**Matching a wanted electron affinity among films that contain oxygen**

There are 13 films that contain oxygen to choose from. We want one with an electron affinity of 4.3 eV, give or take 0.1 eV. Each candidate is calculated in turn with PBE in GPAW 26.7.0. The structures themselves were not relaxed here. That was done before, with PBEsol. The band gap of every candidate is already known from earlier calculations. Here they are.

\begin{tabular}{lrrr}
\hline
candidate & crystal structure & film & band gap (eV) \\
\hline
GeO2(0001) & P3\_221 & 7.6 Å & 2.8 \\
WTeO6(10-10) & R-3 & 4.4 Å & 1.0 \\
TiO2(001) & P4\_2/mnm & 7.4 Å & 1.6 \\
SrSnO2(010) & P2\_1/m & 8.9 Å & 2.0 \\
ZrO2(100) & P4\_2/nmc & 5.4 Å & 2.5 \\
Y2HfSiO7(010) & Cm & 9.2 Å & 3.9 \\
Cd2SnO4(010) & Pbam & 14.9 Å & 0.5 \\
MgSnO3(0001) & R-3 & 18.8 Å & 2.9 \\
ZnO(001) & rock salt & 4.3 Å & 0.8 \\
LiAlO2(11-20) & R-3m & 8.4 Å & 3.5 \\
ZnSiO3(100) & C2/m & 11.8 Å & 1.6 \\
CsCNO(001) & Pnma & 11.2 Å & 4.4 \\
GaInO3(100) & C2/m & 6.4 Å & 2.0 \\
\hline
\end{tabular}

A rule of thumb guides the next pick. In earlier results for films that contain oxygen, those with a larger band gap mostly have a smaller electron affinity.

The first candidate is LiAlO2(11-20). Its electron affinity comes out at 2.3 eV. The result is below the target. We turn to a crystal with a smaller band gap: SrSnO2(010), at 2.0 eV. Its result is 1.9 eV. Against expectation, SrSnO2(010) moved the value away from the target. The band gap is only part of the story. We keep looking. To bring the value up, we need a smaller band gap. ZnO(001) has 0.8 eV and gives 4.3 eV. That is close enough to 4.3 eV. The search among the crystals ends here.